Which of 10 crystals of space group Cm has an effective electron mass of 0.237 mₑ, to within 0.020 mₑ? To find out, the effective electron mass is calculated for one candidate at a time with r2SCAN in VASP 6.6.1. The table that follows sets out the band gap for each candidate, taken from earlier calculations.

```
candidate       band gap (eV)
InBi3Te5Se               0.66
AlGaIn8As10              0.31
AlIn4As4P                0.63
Li4Nb4SO7                1.61
Mg4IBr7                  3.67
Si4GeSn2PbO16            2.23
AlGa2Cd3As3Se3           0.96
ScIn3O6                  2.44
Mg2ZnCd2O5               1.31
Ba4Y2ScInSe10            1.89
```

The choice is guided by what earlier results show for crystals of space group Cm: those with a larger band gap mostly also have a larger effective electron mass.

Beginning with Ba4Y2ScInSe10, we obtain an effective electron mass of 0.536 mₑ.

Too high, so we turn to a smaller band gap, choosing Mg2ZnCd2O5 (1.31 eV), which gives 0.243 mₑ.

The search ends with Mg2ZnCd2O5, which gives 0.243 mₑ and so meets the target, after two runs.